This search covers 8 crystals of space group Fm-3m. It seeks a Fermi velocity of 7.70 ×10⁵ m/s (tolerance 0.04 ×10⁵ m/s) and calculates it with PBE+D3 in CP2K 2026.2 for one candidate at a time. The table lists the mean nearest-neighbour distance of every candidate, taken from earlier calculations.

| candidate | mean nearest-neighbour distance (Å) |
|---|---|
| Li3Ag | 2.7170 |
| Li3Au | 2.6382 |
| Li3Ga | 2.7149 |
| Li3Mg | 2.9534 |
| Li3Zn | 2.7431 |
| Li3Cd | 2.8293 |
| Li3Pb | 2.8786 |
| Li3In | 2.8476 |

Earlier results for crystals of space group Fm-3m show that those with a larger mean nearest-neighbour distance mostly have a higher Fermi velocity. This guides the choice here.

For Li3Ag, the first candidate, the result is 7.82 ×10⁵ m/s. The result exceeds the target, so the search moves to a smaller mean nearest-neighbour distance: Li3Ga (2.7149 Å) yields 8.38 ×10⁵ m/s. The result for Li3Ga moved away from the target, against the rule of thumb. Mean nearest-neighbour distance is not all that counts. The search goes on. To bring the value down, we take Li3Au, a crystal with a smaller mean nearest-neighbour distance of 2.6382 Å. The result is 7.69 ×10⁵ m/s. This is the crystal that was sought, and the search ends.